At what biaxial strain in the (0001) plane does the band gap of Al2Se3 (R3) come to 1.08 eV, within 0.01 eV? This is settled by calculations with CP2K 2026.2 using PBE+D4. It should be kept in mind that the available settings are limited to 0, +0.75, +1.5 and +2.25 %.

The first run, at +1.5 %, gives 0.93 eV.

Being too low, the value calls for a second run to find the direction, and at +0.75 % this yields 1.01 eV.

The last two results, joined by a straight line, point to a setting of about +0.09 %. The nearest one, 0 %, gives 1.09 eV.

With 1.09 eV at 0 %, the target of 1.08 eV is met after three runs.